One candidate at a time, the band gap is calculated with MS2 in GPAW 26.7.0 until one of 14 crystals that contain tin gives 1.067 eV within 0.090 eV. Structures: relaxed with PBE before these calculations. Known in advance for all candidates: the mean atomic mass.

```
candidate   structure  mean atomic mass (u)
Cs2SnPbI6      P4/mmm                   135
Cs2SnPbBr6     P4/mmm                   107
ZrTi2SnO8        Imm2                    36
SiSn               Cm                    73
SnO2             Pa-3                    50
GeSnO4         I4_1md                    43
Mg6SiGeSn        Imm2                    41
SnO2         I4_1/amd                    50
SnPb3Te2S2     P4/mmm                   132
Co2NiSn6        P-3m1                    99
HfTi2SnO8        Imm2                    43
ZrSnSe4          Imma                    88
SiSn        NiAs type                    73
SnSiO4             C2                    35
```

Among crystals that contain tin, those with a higher mean atomic mass have mostly had a smaller band gap in earlier results. The choice follows this trend.

Run 1: ZrSnSe4. Result 0.000 eV.

A lower mean atomic mass should raise the result. Candidate SnO2 (Pa-3) (50 u) gives 0.874 eV.

Since the value is below the target, GeSnO4 follows, with its lower mean atomic mass of 43 u. It gives 1.123 eV.

That matches the target within tolerance. The search ends with this crystal.